The search looks among 9 crystals of space group Pmm2 for one with a maximum zone-centre phonon frequency without LO shift of 786.2 cm⁻¹ ± 20.0 cm⁻¹. Candidates are calculated one by one with MACE-MPA-0+D3(BJ) in MACE 0.3.16. Values of volume per atom from earlier calculations are available for all candidates and are shown in the following table.

| candidate | volume per atom (Å³) |
|---|---|
| Sr2HfTiO6 | 13.127 |
| ZrTiSn2O6 | 14.186 |
| ZrHfSO3 | 14.549 |
| GaB3PN3 | 12.027 |
| AlB3PN3 | 10.894 |
| Al2In2Sb3P | 29.022 |
| ScTaPb2O6 | 13.872 |
| InB3PN3 | 12.524 |
| ZrHf3O8 | 11.173 |

Earlier results show a trend for crystals of space group Pmm2. Those whose volume per atom is larger mostly have a lower maximum zone-centre phonon frequency without LO shift, and this guides the selection. First, AlB3PN3 is calculated. Its maximum zone-centre phonon frequency without LO shift is 1113.5 cm⁻¹. The result exceeds the target. Moving to a larger volume per atom, we take ZrHfSO3 (14.549 Å³), which gives 594.3 cm⁻¹. Joining the last two results by a straight line gives a volume per atom of roughly 13.198 Å³. Among those left, Sr2HfTiO6 is nearest at 13.127 Å³. It yields 799.0 cm⁻¹. This value matches the target of 786.2 cm⁻¹ within the tolerance, so the search ends with this crystal.